### The thickness of a film with (11-20) faces at which ZnCd2HgO4 (P3m1) reaches a given electron affinity

To find the thickness of a film with (11-20) faces at which ZnCd2HgO4 (P3m1) has an electron affinity of 5.20 eV (within 0.04 eV), calculations were run with vdW-DF2 using SIESTA 5.4.2. The crystal structures had been relaxed with PBEsol before these calculations were made. The settings covered by the runs are 3.5, 5.2, 6.9 and 8.7 Å. No other settings can be checked with this data.

Starting at 3.5 Å, the calculation gives 4.21 eV.
The search started at one end of the available settings. That first value is too low, so the remaining candidates all lie on one side, and 5.2 Å comes next. Its result is 4.81 eV.
The last step went the right way but not far enough, so the next run is at 6.9 Å, further on. It gives 5.12 eV.
The direction was right, but the step was too short. The next run, at 8.7 Å, gives 5.22 eV.
This meets the target of 5.20 eV within the tolerance. The search took four runs in total.